We searched 10 films with (11-20) faces for one with an ionisation energy of 5.63 eV, to within 0.03 eV. Candidates were calculated one after the other with r2SCAN in GPAW 26.7.0. We did not relax the structures again. They had already been relaxed with PBEsol.

For each candidate, the band gap is already known from earlier calculations, as listed below.

| candidate | crystal structure | film | band gap (eV) |
|---|---|---|---|
| Na3YCl6(11-20) | R-3 | 3.5 Å | 5.4 |
| BaAlSiH(11-20) | P3m1 | 10.8 Å | 0.7 |
| LiScS2(11-20) | P-6m2 | 8.7 Å | 2.0 |
| Ga2InAs2P(11-20) | P3m1 | 4.0 Å | 2.0 |
| AlGaInP3(11-20) | P3m1 | 7.9 Å | 1.6 |
| Ga3AsP2(11-20) | P3m1 | 7.8 Å | 1.4 |
| Ga2AsP(11-20) | R3m | 7.8 Å | 1.4 |
| GaInAsP(11-20) | P3m1 | 8.1 Å | 1.7 |
| SiGe2Sn(11-20) | P3m1 | 4.1 Å, H-capped | 2.9 |
| Ga3SbAs2(11-20) | P3m1 | 8.2 Å | 1.1 |

In earlier results for films with (11-20) faces, the band gap and the ionisation energy mostly rise together, so that a larger band gap goes with a higher ionisation energy. We use this to pick candidates.

We started with Ga2AsP(11-20), which gives 5.43 eV. Too low a value calls for a larger band gap. The next candidate is GaInAsP(11-20), at 1.7 eV, and it gives 5.45 eV. This is too low, so the next candidate should have a larger band gap. We chose LiScS2(11-20), with a band gap of 2.0 eV, which gives 5.33 eV. With LiScS2(11-20), the result went the wrong way, which means the band gap is not all that counts. We nevertheless continue the search. Since the result is too low, we moved to a larger band gap and calculated SiGe2Sn(11-20) (2.9 eV), obtaining 5.61 eV. This crystal therefore meets the requirement, and no further candidates need to be calculated.